I search for the strain along [1-100] under uniaxial stress that gives SiC (R3m) a band gap of 1.54 eV, within 0.03 eV. The runs use PBEsol in Quantum ESPRESSO. The available runs cover -3, -2, -1 and 0 %, with nothing in between.

The first run, at 0 %, gives 1.74 eV. The first run was made at an extreme of the available settings, and the value obtained was too high. Only the settings on one side therefore remain, and −1 % is taken next. It gives 1.60 eV. That is the right direction, but not yet far enough. At −2 %, further on, I get 1.46 eV. Although 1.54 eV falls between the results for the neighbouring settings −2 % and −1 %, neither of them comes within the tolerance, so the search ends without a match. Of the two, −1 % comes closest with 1.60 eV, and interpolating linearly between them puts the target near −1.4 %.